A refractive index of 2.049, within 0.050, is sought among 15 crystals of two elements. Candidates are calculated one after another with PBEsol in the unnamed code.

For each candidate, the band gap was calculated earlier. These values appear below.

\begin{tabular}{lr}
\hline
candidate & band gap (eV) \\
\hline
PbF2 (Pnma) & 4.2 \\
TiO2 (I4\_1/amd) & 2.1 \\
SrS (rock salt) & 2.3 \\
PbF3 (Fm-3m) & 1.8 \\
ZnO2 (Pa-3) & 2.2 \\
MgS (wurtzite) & 3.3 \\
CsF (rock salt) & 5.4 \\
Al2O3 (R-3) & 5.8 \\
AlS (Pnnm) & 1.8 \\
GaSe (Pnnm) & 1.1 \\
GeO2 (P2\_1/c) & 3.1 \\
GeS2 (I-42d) & 2.4 \\
GeSe2 (I-42d) & 1.3 \\
SiO2 (C222\_1) & 5.6 \\
MgF2 (rutile) & 6.9 \\
\hline
\end{tabular}

Earlier results for crystals of two elements show that those with a larger band gap mostly have a lower refractive index. This trend guided the choice of candidates. The search starts with MgF2. The result is 1.428. The result is below the target. So the next candidate has a smaller band gap: CsF, at 5.4 eV. It gives 1.557. This lies below the target. A smaller band gap is needed. MgS has 3.3 eV and gives 2.034. This is the crystal that was looked for. No further crystals were checked.